# Search for a target effective electron mass among crystals of space group Pmm2

This section identifies which of 10 crystals of space group Pmm2 has an effective electron mass of 0.19 mₑ, within 0.02 mₑ. The effective electron mass is calculated for one candidate at a time with r2SCAN in VASP 6.6.1.

Values of band gap for the candidates, obtained in earlier calculations, are collected in the table below.

```
candidate    band gap (eV)
Ti2SnPb3O9             2.5
Zn3CdTeSe2S            1.4
BaCaAsI                0.9
Mg3HgSe2S2             1.8
KLaHf2O6               4.1
Mg2Zn2Te3S             1.6
Zn3HgSe2S2             1.1
AlCuSeS                1.6
AlGa3Sb3P              0.4
AlGa3Sb2As2            0.6
```

Earlier calculations on crystals of space group Pmm2 indicate that band gap and effective electron mass mostly rise together: a larger band gap usually accompanies a larger effective electron mass. The candidates are chosen accordingly.

For the first candidate, Zn3CdTeSe2S, the calculation gives 0.13 mₑ.

As the result falls short of the target, the next candidate has a larger band gap. This is Mg2Zn2Te3S, at 1.6 eV, which gives 0.19 mₑ.

With its result inside the tolerance, this crystal is the one sought, and no further candidates are examined.